At which pressure does the lattice parameter c of Al2GaInN4 (I-4) reach 8.9703 Å, within 0.0080 Å? We answer this with PET-OMAD-S calculations in UPET. We can run the calculations only at 0, 2.5, 5, 7.5 and 10 GPa.

The first run, at 0 GPa, gives 9.0613 Å.

With the value too high, we turn to 2.5 GPa, because pressure usually shortens the lattice parameters. This run gives 9.0166 Å.

Fitting a straight line to the last two runs puts the target near 5.1 GPa. We take 5 GPa, the closest setting, which yields 8.9741 Å.

This lies within the tolerance, so the search stops here after three runs.

The following table collects the runs described above in the order in which they were carried out.

| pressure (GPa) | c (Å) |
|---|---|
| 0 | 9.0613 |
| 2.5 | 9.0166 |
| 5 | 8.9741 |